To find the share of W replaced by Ta at which W5Mo (Cmmm) has a distance to the site's neighbours of 2.7413 Å (within 0.0020 Å), calculations were run with EAM using LAMMPS. The settings covered by the runs are 0, 5, 10 and 20 %. No other settings can be checked with this data.

The first run, at 20 %, gives 2.7795 Å. The search started at one end of the available settings. That first value is too high, so the remaining candidates all lie on one side, and 10 % comes next. Its result is 2.7530 Å.

A straight line through the last two runs reaches the target at about 5.6 %. The nearest available setting is 5 %, which gives 2.7451 Å. Since the last step did not go far enough, 0 % is tried next, and it gives 2.7400 Å. The result is within the tolerance, so the search stops here.